# Finding the biaxial strain in the (100) plane at which BSbN2 (C2/m) reaches a target in-plane stress

This section seeks the biaxial strain in the (100) plane that brings the in-plane stress of BSbN2 (C2/m) to 4.6 GPa, within 0.9 GPa. The calculations are done with rVV10 in the unnamed plane-wave code. Only the settings -2.4, -1.2, +1.2 and +2.4 % were available for the runs.

Starting at +2.4 %, the calculation gives 8.1 GPa. It is known that more stretching needs more tensile stress. With the present value too high, the next run therefore uses +1.2 %, which yields 4.3 GPa. With this value inside the tolerance, the search is complete after two runs. Between the runs, interpolation places exactly 4.6 GPa at about +1.29 %.